**Which of the crystals of three elements has the elastic constant C13 I was after**

To find which of 13 crystals of three elements reaches an elastic constant C13 of 118.7 GPa (within 5.0 GPa), I ran MACE-MPA-0 in MACE 0.3.16 on one candidate after another.

Earlier calculations give the volume per atom of each candidate, listed in the table below.

```
candidate  structure  volume per atom (Å³)
PtIrO4       P-42_1m                  11.2
TaNb5N6         P3m1                  12.9
MgZn5Se6        P3m1                  24.3
NbVMo2        P4/mmm                  15.8
HfNbNi6        P-6m2                  12.7
Co2RuSi6       P-3m1                  13.7
Co10NiCu        P3m1                  11.0
Si14GeC        P-42m                  19.1
HfSnO3           R3m                  14.9
Mg3PbS4          R3m                  26.0
Nb2SbC      P6_3/mmc                  16.1
Zr4CoAu         I422                  20.0
Al2CoNi3        P4mm                  11.6
```

Earlier results for crystals of three elements suggest that the elastic constant C13 is mostly lower when the volume per atom is larger. That guided my choice.

I started with Mg3PbS4, which gives 30.0 GPa.

The value is too low, so Nb2SbC is tried next for its smaller volume per atom of 16.1 Å³. It gives 156.9 GPa.

A straight line through the last two results puts the target at a volume per atom of about 19.1 Å³. Of the candidates left, Si14GeC comes nearest with 19.1 Å³, and it gives 57.5 GPa.

After three runs, I have to stop here without a match. Going by the results so far and the rule I used to choose candidates, the crystal I'm after should have a volume per atom between 16.1 Å³ and 19.1 Å³, but none of the candidates I haven't tried yet falls in that range. The closest I got was 156.9 GPa for Nb2SbC.